At which share of Pt replaced by Ni does the lattice parameter b of AuPdPt2 (Pmm2) reach 4.6912 Å, within 0.0200 Å? We answer this with PBE calculations in VASP. The available settings are 0, 25, 50, 75 and 100 %. No other settings can be run.

A first calculation at 50 % returns 4.5888 Å. This is too low. One run does not show which way to go, so we try 75 %. It gives 4.4644 Å. From the last two runs, a straight line hits the target at roughly 29 %. At 25 %, the closest setting, the result is 4.6975 Å. That is close enough to 4.6912 Å. The search stops after three runs.

All runs described above are listed here in order.

| share replaced (%) | b (Å) |
|---|---|
| 50 | 4.5888 |
| 75 | 4.4644 |
| 25 | 4.6975 |